Finding the biaxial strain in the (001) plane that gives Fe (bcc) the density of states near the Fermi level we want

We now use CP2K and PBE to find out at what biaxial strain in the (001) plane the density of states near the Fermi level of Fe (bcc) comes to 0.932 states/eV per atom, allowing a tolerance of 0.002 states/eV per atom. Each calculation has to use one of the settings listed here: -1.5, 0, +1.5 and +3 %.

A first run at 0 % returns 0.938 states/eV per atom. Too high, then. One run alone does not show the direction, so we also run at +3 %, which gives 1.027 states/eV per atom.

That was the wrong direction, so the next run is at -1.5 %, on the opposite side. The result is 0.933 states/eV per atom. This is within the tolerance, so the search ends here.